Which pressure puts the lattice parameter a of AlInSbAs (R3m) at 4.3545 Å, allowing 0.0030 Å either way? Runs with PBE in GPAW provide the answer. The calculations could be run only at 0, 0.5, 1 and 2 GPa.

At 0 GPa, the first calculation yields 4.3841 Å. The result is too high. Basic physics says that pressure usually shortens the lattice parameters. This makes 0.5 GPa the sensible next setting. It returns 4.3694 Å.

Following a straight line through the last two points leads to about 1.01 GPa. The nearest setting on offer is 1 GPa, and it yields 4.3556 Å. That counts as a match for 4.3545 Å. The search stops after three runs.